ScAlO3 (R3c): strain along [0001] under uniaxial stress required for a target band gap

The question is at which strain along [0001] under uniaxial stress the band gap of ScAlO3 (R3c) reaches 4.586 eV, within 0.009 eV. Calculations with PBEsol in VASP answer it. Calculations are available only at -3.6, -2.4, -1.2 and 0 %.

The search starts at 0 %, which gives 4.705 eV. The value from the first run, made at an extreme setting, exceeds the target. With the search thus confined to one side, -1.2 % follows and gives 4.647 eV. By a linear estimate from the last two runs, the target lies at about -2.5 %. The nearest setting, -2.4 %, yields 4.584 eV. The result meets the target of 4.586 eV within the tolerance, so the search stops here.

Each run described above appears in the table below, in the order carried out.

| strain (%) | band gap (eV) |
|---|---|
| 0 | 4.705 |
| -1.2 | 4.647 |
| -2.4 | 4.584 |